Tuning the lattice parameter c of Si5Ge3Sn4 (Cm) through the pressure

At which pressure does the lattice parameter c of Si5Ge3Sn4 (Cm) come to 15.755 Å, within 0.030 Å? Calculations with PBE in CP2K answer this. The data set covers 0, 2, 4, 6 and 8 GPa and no intermediate settings.

Starting at 0 GPa gives a value of 16.296 Å. So far the result is too high, and pressure usually shortens the lattice parameters. This points to 2 GPa as the next setting. It gives 16.094 Å. Following a straight line through the last two points, the target should be reached near 5.4 GPa. At 6 GPa, the closest available setting, the result is 15.763 Å. This is within the tolerance, so the search ends here.